## Finding the biaxial strain in the (0001) plane at which SiGe5C2 (R3m) reaches a target density

Here is how I found the biaxial strain in the (0001) plane at which SiGe5C2 (R3m) has a density of 5.340 g/cm³, to within 0.020 g/cm³. All runs were done with PBEsol in Quantum ESPRESSO 7.5. The settings open to us are -2, -1, 0, +1 and +2 %, and no other values can be run.

To begin with I tried 0 %, which gave 5.183 g/cm³.

Since the value was too low and stretching a crystal usually lowers its density, the sensible next step was -1 %. It gave 5.269 g/cm³.

From a linear estimate based on the last two runs, the target should lie near -1.8 %, so I went to the nearest available setting, -2 %, and got 5.346 g/cm³.

Since this lies within the tolerance, the search was complete after three runs.